Which of 15 crystals that contain lithium reaches a transverse speed of sound of 1.787 km/s, within 0.100 km/s? To answer this, I computed the transverse speed of sound of one candidate at a time with PBE in VASP.

The table below gives the known mean atomic mass of every candidate.

```
candidate              mean atomic mass (u)
Li8SiGeO8 (Amm2)                       15.8
LiNbMoO6 (R3)                          32.4
LiIn2Pt (Heusler)                     107.9
Li4Zn4AsP3 (P-43m)                     38.1
LiAlC (P6_3/mmc)                       15.3
NaLi2Rh3O6 (C2/m)                      36.8
Li3Sb (P6_3/mmc)                       35.6
Li3Bi (P6_3/mmc)                       57.4
LiPt (CsCl type)                      101.0
LiMg2Hg (Heusler)                      64.0
Li2NbVO6 (R-3)                         25.4
LiMgAl (half-Heusler)                  19.4
NaLi3Br4 (Pm-3m)                       45.4
NaLiTa2O4 (P-3m1)                      57.0
LiMgOs2O6 (R32)                        50.8
```

I chose candidates using a trend seen in earlier results for crystals that contain lithium: those with a higher mean atomic mass mostly have a lower transverse speed of sound.

I started the search with LiMg2Hg, whose transverse speed of sound came out as 2.240 km/s.

The value exceeds the target. I therefore chose a candidate with a higher mean atomic mass, namely LiPt (101.0 u), and obtained 1.901 km/s.

The result lies above the target, which calls for a higher mean atomic mass. I took LiIn2Pt, at 107.9 u, and its calculation gave 1.736 km/s.

With this result inside the tolerance, I identified this crystal as the one sought.